**Selecting among crystals that contain sulfur by mean nearest-neighbour distance**

Among 14 crystals that contain sulfur, one with a mean nearest-neighbour distance of 2.55 Å, to within 0.02 Å, is sought. Each candidate is calculated in turn with PBE+D3(BJ) in VASP. The mean atomic mass is already known for each candidate:

```
candidate,structure,mean atomic mass (u)
TiTeS,P6_3mc,69
VSnSe2S2,P2/m,65
W3MoSeS7,P3m1,79
Sc2Bi2Te3S3,Cm,99
Sb4SeS,P-3m1,100
LuS,NiAs type,104
ReWSe2S2,P-6m2,99
NaBiS2,R-3m,74
Nb5S8,C2/m,55
ReMoSeS3,P-6m2,76
Sn4Te4SeS3,P3m1,97
MoS2,R-3m,53
IrS2,CdI2 type,85
LiS2ClO2,Imm2,23
```

Earlier data on crystals that contain sulfur show that the mean nearest-neighbour distance is mostly larger where the mean atomic mass is higher. This holds for crystals that contain sulfur and directs the search.

1. For MoS2, the first candidate, the mean nearest-neighbour distance comes out as 2.42 Å.
2. Since the value is below the target, TiTeS is chosen for its higher mean atomic mass of 69 u. Its result is 2.54 Å.

The crystal matches the target of 2.55 Å. The search ends after two runs.